Our question is which of 14 crystals of space group R-3 has a maximum zone-centre phonon frequency without LO shift of 837.58 cm⁻¹, allowing a tolerance of 10.00 cm⁻¹. We calculate the maximum zone-centre phonon frequency without LO shift with SevenNet-l3i5 in SevenNet, one candidate after another.

For each candidate we also know the bulk modulus from previous calculations. These values are collected in the following table.

```
candidate   bulk modulus (GPa)
Mg6TeSO12                138.2
ZnIn2SiO6                142.2
LiBiO3                    63.3
Li2NbAsO6                164.2
Na2TaNbO6                129.1
La2YAlO6                 141.8
TaAg2SbO6                177.7
CaSnBi2O6                 72.7
Zr3Hf3AlGe               107.6
Li8GeO6                   94.5
HfNiO3                   166.7
TaNbAg2O6                167.4
Sc2SnPbO6                114.2
ScAl3O6                  175.8
```

To choose among the candidates, we rely on earlier results for crystals of space group R-3. In those, a higher bulk modulus has mostly been accompanied by a higher maximum zone-centre phonon frequency without LO shift.

The first candidate is Zr3Hf3AlGe, and the calculation gives a maximum zone-centre phonon frequency without LO shift of 253.50 cm⁻¹. This is too low, so we next try a crystal with a higher bulk modulus: TaAg2SbO6, whose bulk modulus is 177.7 GPa. It gives 832.05 cm⁻¹. That is close enough to 837.58 cm⁻¹, which makes this crystal the one we wanted. We needed two runs to find it.